For Si5Ge6Pb (P3m1), the strain along [0001] under uniaxial stress that brings the mean nearest-neighbour distance to 2.4627 Å within 0.0010 Å was sought through calculations with SevenNet-l3i5 in SevenNet. Results can be obtained at -2, -1, 0, +1 and +2 %, and at no other settings.

Initially, a value of 2.4561 Å was obtained at 0 %.

Because stretching a crystal usually moves its atoms apart, a value that is too low indicates on which side the next setting should lie. Accordingly, +1 % was tried, with a result of 2.4633 Å.

As this falls within the tolerance, no further settings were examined.

Between the runs, exactly 2.4627 Å is reached by interpolation at about +0.92 %.